The question here is at which share of C replaced by N the lattice parameter a of HfC (rock salt) reaches 4.567 Å, to within 0.005 Å. We answer it with LDA calculations in VASP. The available settings are 0, 25, 50, 75 and 100 %. Any answer therefore has to be one of these values.

To start, we try 25 %, which gives 4.551 Å. The value is too low so far. Since one result says nothing about the direction, we try a second setting, 50 %, and obtain 4.522 Å.

A straight line through the last two runs reaches the target at about 11 %. The nearest available setting is 0 %, which gives 4.578 Å. The target of 4.567 Å falls between the results of the neighbouring settings 0 % and 25 %. Because neither result is within the tolerance and there is nothing in between to try, the search ends here. The closest result, 4.578 Å, comes from 0 %. A straight-line estimate between the two gives about 10 %.